## Matching a chosen effective electron mass within crystals that contain nitrogen

The search covers 9 crystals that contain nitrogen, looking for an effective electron mass of 1.364 mₑ give or take 0.100 mₑ. Each candidate is calculated in turn, with PBE+D3(BJ) in GPAW 26.7.0. Each candidate has a known band gap from earlier calculations. They are as follows.

<table>
<tr><th>candidate</th><th>band gap (eV)</th></tr>
<tr><td>ZrTi3N4Cl4 (Cmm2)</td><td>0.835</td></tr>
<tr><td>BaSrH3NO6 (P-6)</td><td>2.901</td></tr>
<tr><td>ZrTiN2Cl2 (P2/m)</td><td>1.062</td></tr>
<tr><td>ScB5N6 (P-62m)</td><td>2.381</td></tr>
<tr><td>ScAlB10N12 (Imm2)</td><td>2.963</td></tr>
<tr><td>Mg2ZnSi3N6 (Cm)</td><td>1.305</td></tr>
<tr><td>GaN (zinc blende)</td><td>1.551</td></tr>
<tr><td>Ba2H3NO6 (P-62m)</td><td>2.823</td></tr>
<tr><td>ZrTiI2N2 (Pmm2)</td><td>0.424</td></tr>
</table>

Earlier results suggest a rule for crystals that contain nitrogen. Those with a larger band gap mostly show a larger effective electron mass, and the next candidate is picked accordingly.

For ZrTiI2N2, the first candidate, the effective electron mass is 0.340 mₑ.

Below the target, so the search moves to a larger band gap. ZrTiN2Cl2, with 1.062 eV, gives 1.316 mₑ.

This is the crystal that was looked for, so the search ends here.